## In-plane Young's modulus of In6Te2Se3S (single layer) as a function of share of In replaced by Ga

Using PET-OMat-S in UPET 0.3.1, runs at several settings of the share of In replaced by Ga are made until the in-plane Young's modulus of In6Te2Se3S (single layer) lies within 0.9 N/m of 57.3 N/m. Calculations are available only at 0, 16.7, 66.7, 83.3 and 100 %.

We start at 100 %, which gives 61.2 N/m. Settings on only one side remain after the first run, at an extreme setting, returned a value that is too high. Running 83.3 % next gives 57.4 N/m. The result lies within the tolerance, so the search stops here.